## Searching crystals that contain carbon for a target density

We sought to identify which of 10 crystals that contain carbon has a density of 11.65 g/cm³, to within 0.40 g/cm³, by calculating the density of one candidate at a time with PBE in VASP 6.6.1. Below, the candidates are listed together with their previously known mean atomic mass.

```json
[
  {"candidate": "RuC2 (P6/mmm)", "mean atomic mass (u)": 42},
  {"candidate": "Si3C3N8 (Pm)", "mean atomic mass (u)": 17},
  {"candidate": "ZrMo2C2 (P6/mmm)", "mean atomic mass (u)": 61},
  {"candidate": "Ru2C (F-43m)", "mean atomic mass (u)": 71},
  {"candidate": "Al3C2 (P6_3/m)", "mean atomic mass (u)": 21},
  {"candidate": "B2C (P6/mmm)", "mean atomic mass (u)": 11},
  {"candidate": "BeB2C2 (Pmmn)", "mean atomic mass (u)": 11},
  {"candidate": "PtWC3 (cubic perovskite)", "mean atomic mass (u)": 83},
  {"candidate": "Hf4C (I-43m)", "mean atomic mass (u)": 145},
  {"candidate": "Pd2C (antifluorite)", "mean atomic mass (u)": 75}
]
```

Earlier data for crystals that contain carbon suggest that the mean atomic mass and the density vary together: where the mean atomic mass is higher, the density is mostly higher as well. The choice of candidates followed this pattern.

1. The initial candidate was Hf4C, whose density came out at 12.64 g/cm³.
2. To lower the value, a candidate with a lower mean atomic mass was selected. PtWC3, with 83 u, gave 11.37 g/cm³.

This crystal thus satisfies the target of 11.65 g/cm³ and concludes the search.